## Finding the strain along [11-20] under uniaxial stress at which W3MoSe2S6 (P3m1) reaches a target band gap

Calculations with PBE+D3(BJ) in VASP are used to determine the strain along [11-20] under uniaxial stress at which the band gap of W3MoSe2S6 (P3m1) equals 0.597 eV, within a tolerance of 0.010 eV. Calculations can be carried out only at the following settings: -1.5, 0, +1.5 and +3 %.

At 0 %, the calculation yields 0.708 eV. Too high so far. To find out which way the value moves, we try +3 % and obtain 0.481 eV. According to a straight line through the last two points, the target lies at roughly +1.5 %. At +1.5 %, the nearest available setting, the value is 0.592 eV. The result falls within the tolerance, and the search stops after three runs.

For reference, the following table summarises every run in the sequence in which it was performed.

```
strain (%),band gap (eV)
0,0.708
3,0.481
1.5,0.592
```